Problem: find one of 10 sheets that contain silicon with an ionisation energy of 7.08 eV, allowing 0.06 eV. Calculations use rVV10 in VASP, one candidate at a time. For each candidate, the band gap from earlier calculations is:

```
candidate	form	band gap (eV)
SiS	single layer	0.4
SiS2	2 layers	1.3
CrSiTe3	single layer	0.5
YSiTe3	3 layers	0.8
Al2Si4O11	2 layers	4.0
In2SiS3	single layer	2.2
SiBiTe3	3 layers	0.7
Cr2SiGeTe6	single layer	0.4
Cr2SiGeSe6	2 layers	0.8
SiTe2	single layer	1.1
```

For sheets that contain silicon, earlier results indicate that the ionisation energy is mostly higher where the band gap is larger. The choice of candidates follows this trend. The first candidate is In2SiS3. Its ionisation energy comes out as 5.22 eV. The result falls short of the target. We therefore choose Al2Si4O11, whose band gap is larger (4.0 eV), and obtain 7.08 eV. This is the required crystal. The search took two runs.